The goal is to find which of 13 crystals that contain tellurium has a density of 8.453 g/cm³, within 0.100 g/cm³. The density is calculated with SevenNet-l3i5 in SevenNet 0.13.0, one candidate at a time. Each candidate has a known mean atomic mass. These values are given below.

```
candidate    structure  mean atomic mass (u)
Al4P2TeSe         Fmm2                  47.1
InTe            I4/mcm                 121.2
Ge2Bi2Te4S          Cm                 122.9
Bi2Te            P-3m1                 181.9
MnGe4Te3Se2       I4mm                  88.6
AgSbTeSe          P3m1                 109.1
Zn5TeS4          I-4m2                  58.3
Be2Cd2TeSe3       Pmm2                  75.9
Zn6WTeN8            Pm                  51.0
MgZnTeSe          Pmm2                  74.1
MoSnTe2S2         Imm2                  89.0
Nb4BPTe2         P-3m1                  83.6
Gd2TeSe           R-3m                 130.3
```

The choice of candidate follows earlier results. For crystals that contain tellurium, the mean atomic mass and the density mostly rise together. First, Al4P2TeSe is calculated. The result is 3.570 g/cm³. The result falls short of the target. The next crystal needs a higher mean atomic mass. Gd2TeSe fits this with 130.3 u. Its result is 7.825 g/cm³. The last result is below the target. So I looked for a higher mean atomic mass. Bi2Te has a mean atomic mass of 181.9 u and gives 8.408 g/cm³. The result lies within the tolerance. This crystal is the answer, found after three runs.